At which strain along [010] under uniaxial stress does the density of SrZrO3 (Pnma) reach 5.438 g/cm³, within 0.004 g/cm³? Calculations with r2SCAN in VASP answer this. Calculations can be run at -3, -2, -1 and 0 % only.

The search starts at -3 %, with a result of 5.495 g/cm³. The value so far is too high. Since stretching a crystal usually lowers its density, the next run uses -2 %, which gives 5.465 g/cm³. A linear estimate through the last two results gives about -1.1 %. Nearest available is -1 %: 5.436 g/cm³. That is close enough to the target, so the search stops here.